## Finding the biaxial strain in the (100) plane that gives TiCu (P4/nmm) a chosen maximum zone-centre phonon frequency without LO shift

The aim is to find the biaxial strain in the (100) plane at which the maximum zone-centre phonon frequency without LO shift of TiCu (P4/nmm) reaches 302 cm⁻¹, within 1 cm⁻¹. Calculations with GAM in VASP answer this. Each calculation must use one of the settings -2.4, -1.2, 0, +1.2 and +2.4 %. Settings outside this list are not available.

A first calculation is made at -1.2 %. It yields 314 cm⁻¹. The value exceeds the target. A second setting, -2.4 %, is tried to see how the result responds. It gives 321 cm⁻¹.

A linear estimate from the last two results points to about +0.9 %. The run at +1.2 %, the closest available setting, gives 307 cm⁻¹. A linear estimate puts the target at roughly +2.5 %. The nearest setting, +2.4 %, gives 302 cm⁻¹. This value is within the tolerance. The search ends after four runs.